Which of 9 crystals that contain germanium has an effective electron mass of 0.20 mₑ, to within 0.01 mₑ? We calculate the effective electron mass one candidate at a time with LDA (VWN) in FLEUR. All calculations start from structures relaxed with rVV10.

The band gap of each candidate is known from previous calculations and is given in the table.

| candidate | structure | band gap (eV) |
|---|---|---|
| Sc2Ge2Se3S2 | P-3m1 | 0.773 |
| GeBiSb3S7 | P3m1 | 0.360 |
| Sc2Ge2Se5 | P-3m1 | 0.758 |
| Sc2GeTe4 | R-3m | 0.676 |
| Sc2Ge2Se2S3 | P3m1 | 0.872 |
| InGeSb3S7 | P3m1 | 0.481 |
| Sc2Ge2S5 | P-3m1 | 0.950 |
| Sc2Ge2SeS4 | P3m1 | 0.868 |
| GeSnS2 | Pmn2_1 | 0.813 |

Among crystals that contain germanium, a larger band gap has in earlier results mostly gone with a larger effective electron mass, and we use this to pick the next candidate.

For Sc2Ge2Se5, the first candidate, the effective electron mass is 0.22 mₑ.

The result is above the target. Next is Sc2GeTe4, with a smaller band gap of 0.676 eV, which gives 1.15 mₑ.

This goes against the rule of thumb, since Sc2GeTe4 moved away from the target. The band gap is clearly not the only factor, and the search goes on. We need a lower value, so we choose GeBiSb3S7 with its smaller band gap of 0.360 eV. It gives 0.20 mₑ.

This is the crystal we were after, which ends the search after three runs.